Using PBEsol in VASP, the share of Zr replaced by V is varied until the volume per atom of ZrN (rock salt) lies within 0.20 Å³ of 11.91 Å³. The available settings were limited to 0, 25, 50, 75 and 100 %.

A first run is made at 75 % and gives 9.46 Å³. The result lies below the target. To find out which way to move, the next run is made at 100 %, which gives 8.46 Å³. According to a straight line through the two latest runs, the target should be met near 14 %. The nearest setting, 25 %, gives 11.21 Å³. A straight line through the last two runs reaches the target at about 6 %. The nearest available setting is 0 %, which gives 11.81 Å³. That result lies close enough to 11.91 Å³, so no further run is needed.